Which of these 10 crystals that contain aluminium has a density of 4.9 g/cm³, to within 0.1 g/cm³? We find out by calculating candidates one after another with GFN1-xTB in tblite 0.8.0.

The table gives the mean atomic mass of each candidate, which is known in advance.

\begin{tabular}{lrr}
\hline
candidate & structure & mean atomic mass (u) \\
\hline
GaAlAs2 & F-43m & 61.64 \\
Al2AsP & P-3m1 & 39.96 \\
AlB3As2N2 & Cm & 29.66 \\
Al2B6AsP7 & P3m1 & 25.66 \\
AlGa3SbAs3 & Pm & 72.83 \\
Al2GaAsP2 & Imm2 & 43.43 \\
AlIn2As2P5 & R3m & 56.13 \\
Al3AsP2 & I-4m2 & 36.30 \\
AlGa5As6 & P31m & 68.76 \\
Al3GaIn6P10 & C2 & 57.47 \\
\hline
\end{tabular}

Earlier work on crystals that contain aluminium gives a useful rule of thumb: higher mean atomic mass, mostly higher density. That is what steers the next pick.

For the first candidate, GaAlAs2, the density is 4.5 g/cm³. The result is below target, so a higher mean atomic mass is called for. AlGa5As6 has 68.76 u and comes out at 4.8 g/cm³. This is the crystal we were looking for, so the search stops after two runs.